# Screening of crystals of space group Pmmn for a target volume per atom

Target: a volume per atom of 20.1 Å³ within 0.5 Å³, among 9 crystals of space group Pmmn. Each candidate was calculated individually with PET-OMat-S+D3(BJ) using UPET. The following table lists the known mean atomic mass of each candidate.

| candidate | mean atomic mass (u) |
|---|---|
| KAgBr2 | 77 |
| ZrHfO4 | 56 |
| AlClO | 26 |
| Ta2O5 | 63 |
| WMoS4 | 68 |
| HfNCl | 76 |
| WMoSe4 | 99 |
| GaSBr | 61 |
| AlOF | 21 |

The choice of candidates relied on earlier results for crystals of space group Pmmn, in which the volume per atom is mostly larger where the mean atomic mass is higher.

Starting with ZrHfO4, the volume per atom comes out as 11.2 Å³. The result is too low. The next candidate, WMoSe4, has a higher mean atomic mass (99 u) and gives 19.9 Å³. This crystal is the one sought, and the search ends after two runs.